### Finding the biaxial strain in the (0001) plane that gives Ga4Se3S (P3m1) the wanted in-plane stress

For Ga4Se3S (P3m1), I searched for the biaxial strain in the (0001) plane that gives an in-plane stress of 2.1 GPa, within 0.2 GPa. The runs used PBE+D3(BJ) in GPAW 26.7.0. The settings available to me are -2, -1, +1 and +2 %, and nothing in between.

At −2 %, the first result is −2.5 GPa. The current value is too low. The relevant fact here is that more stretching needs more tensile stress. Following it, the next setting is −1 %. That run gives −1.2 GPa. A linear estimate through the last two runs points to about +1.5 %. +2 % is the nearest setting available, and it gives 2.1 GPa. That is close enough to the target of 2.1 GPa, and I stopped there.